A target lattice parameter a of 4.325 Å, with a tolerance of 0.003 Å, is set for In4As3P (Amm2). The required share of In replaced by Pb is located by calculations with revPBE+D3(BJ) in CP2K. Runs are restricted to 0, 6.25, 12.5 and 25 %.

The initial calculation is performed at 6.25 % and yields 4.293 Å. This is too low, and one run does not show which way to go, so a second run is made at 12.5 %. It gives 4.326 Å. With this, 4.325 Å is reached within the tolerance, and no further setting is tried. An interpolation between the runs gives about 12.31 % for exactly 4.325 Å.